**Searching crystals that contain bismuth for a chosen maximum zone-centre phonon frequency without LO shift**

We had 13 crystals that contain bismuth and wanted one with a maximum zone-centre phonon frequency without LO shift of 147 cm⁻¹, give or take 10 cm⁻¹. Each candidate took its own r2SCAN calculation in VASP, one after the other.

Here is the mean nearest-neighbour distance for each candidate, as known from earlier calculations.

```
candidate  structure  mean nearest-neighbour distance (Å)
CuAgPdBi       F-43m                               2.8598
Bi2SeO2       I4/mmm                               2.5164
Cs2RbBiF6      Fm-3m                               2.5391
Ga4BiAs3        Pmm2                               2.4927
Ca3BiCl3       Pm-3m                               3.0020
Ga4BiAs3       P-43m                               2.5111
TlBiSe2         R-3m                               3.0468
CsBiF4          R-3m                               2.4286
BaAgBi      P6_3/mmc                               3.1518
Cd2BiCl          R3m                               2.8213
ScBi       rock salt                               3.0069
Ba2BiPO6       Fm-3m                               2.0362
RbBiF4          R-3m                               2.3997
```

The choice was guided by earlier results for crystals that contain bismuth, where those with a larger mean nearest-neighbour distance mostly had a lower maximum zone-centre phonon frequency without LO shift. We started with CsBiF4, which gave 433 cm⁻¹. The value was too high. Next came Ca3BiCl3, a crystal with a larger mean nearest-neighbour distance (3.0020 Å), and it gave 254 cm⁻¹. Since the result was above the target, we moved to a larger mean nearest-neighbour distance and took BaAgBi (3.1518 Å), which gave 122 cm⁻¹. From the last two results, a straight line gave about 3.1234 Å as the mean nearest-neighbour distance to aim for. Among the remaining crystals TlBiSe2 was closest, at 3.0468 Å, and it gave 148 cm⁻¹. So this was the crystal we had been looking for.